**Screening of crystals of two elements for a target minimum direct gap**

From 12 crystals of two elements, a crystal with a minimum direct gap of 7.4 eV, within 0.2 eV, was sought. Each candidate was calculated individually with r2SCAN0 in VASP. The geometries used here were taken from earlier relaxations with PBEsol.

The following table gives the mean atomic mass of each candidate, which was available beforehand.

```
candidate    structure  mean atomic mass (u)
ScN           P6_3/mmc                    29
HfC        zinc blende                    95
HfO2          P4_2/nmc                    70
ZnF2            P3_121                    34
CdSe          wurtzite                    96
SnO2            P3_221                    50
TiO2          P4_2/nmc                    27
CuI           wurtzite                    95
MoSi2           P6_222                    51
MgS           wurtzite                    28
BN            wurtzite                    12
ZrO2          P4_2/nmc                    41
```

For crystals of two elements, previous results indicated that a higher mean atomic mass was mostly accompanied by a smaller minimum direct gap. This trend was used to choose the next candidate.

The first candidate was ZrO2, for which the minimum direct gap came out as 7.0 eV. The result was too low, so a crystal with a lower mean atomic mass was chosen next: ZnF2, with a mean atomic mass of 34 u. It gave 7.4 eV. With this result, the crystal that was looked for had been found.